### Locating the thickness of a film with (11-20) faces at which Al4Bi2SbP (P3m1) attains a given ionisation energy

Using CP2K with PBE, we determine the thickness of a film with (11-20) faces at which the ionisation energy of Al4Bi2SbP (P3m1) comes to 4.563 eV, allowing a tolerance of 0.030 eV. Runs are limited to 4.3, 6.5, 8.7 and 10.8 Å, and no intermediate settings are available.

A first calculation is made at 8.7 Å and gives 4.694 eV. This is too high, and a single run does not show which way to go, so a second run is made at 4.3 Å. It gives 5.143 eV. This step went in the wrong direction. A run at 10.8 Å, on the other side, gives 4.578 eV. This agrees with the target of 4.563 eV within the tolerance, and the search ends after three runs.